Density of Ta2O5 (I4/mmm) as a function of pressure

For Ta2O5 (I4/mmm), which pressure gives a density of 5.59 g/cm³? Within 0.02 g/cm³ is close enough. Calculations with PBE in Quantum ESPRESSO will tell. Bear in mind that the runs are limited to 0, 2.5, 5 and 10 GPa.

At 0 GPa, the starting point, the value is 5.50 g/cm³. The result so far is too low. Physics gives a guide here: pressure raises the density. Following it, we choose 2.5 GPa and obtain 5.60 g/cm³. That is close enough to 5.59 g/cm³. The search stops after two runs.